### The effective electron mass of sheets that contain tin and a search for a set value

We search 10 sheets that contain tin for an effective electron mass of 0.11 mₑ, allowing 0.02 mₑ. One candidate at a time is calculated with rev-vdW-DF2 in VASP.

Before the search, the minimum direct gap of each candidate is known from previous calculations, as listed below.

```
candidate,form,minimum direct gap (eV)
GeSnSeS,3 layers,1.03
GeSnSb4Te8,2 layers,0.36
ZnSnS2,single layer,1.86
MgSnO2,single layer,2.24
Sn2BiSb3Te8,2 layers,0.38
Sn4Te2SeS,single layer,0.77
CdSnI3Br,2 layers,2.08
Sn4SeS3,2 layers,0.96
Ge5Sn3Se5S3,2 layers,0.76
SnPS3,single layer,1.86
```

Earlier results hold a useful trend for sheets that contain tin. Their effective electron masses mostly rise with their minimum direct gaps, so a larger minimum direct gap points to a larger effective electron mass, and this guides the choice.

Starting with SnPS3, the effective electron mass comes out as 0.77 mₑ. The value exceeds the target. A crystal with a smaller minimum direct gap is next, GeSnSb4Te8 with 0.36 eV, and it gives 0.10 mₑ. Its value matches the target of 0.11 mₑ within the tolerance, so this is the crystal we were looking for.